## Pb8Se5S3 (Pm) and the biaxial strain in the (001) plane needed for a target band gap

At which biaxial strain in the (001) plane does the band gap of Pb8Se5S3 (Pm) reach 0.707 eV, within 0.010 eV? Calculations with HSE06 in VASP 6.6.1 answer this. The atomic positions and cell shapes are relaxed beforehand with rev-vdW-DF2. Only the settings -1.6, -0.8, 0, +0.8 and +1.6 % are available for calculation.

Starting at +1.6 %, we get 0.946 eV. The search starts at an extreme setting, and the value there is too high. That leaves only one direction to go. Setting +0.8 % comes next and yields 0.885 eV. A linear estimate from the last two results points to about −1.53 %. We run the closest setting, −1.6 %, and get 0.702 eV. That is within the tolerance, so the search stops here.

The table that follows brings the runs together in the order in which we performed them.

```
strain (%)  band gap (eV)
1.6                 0.946
0.8                 0.885
−1.6                0.702
```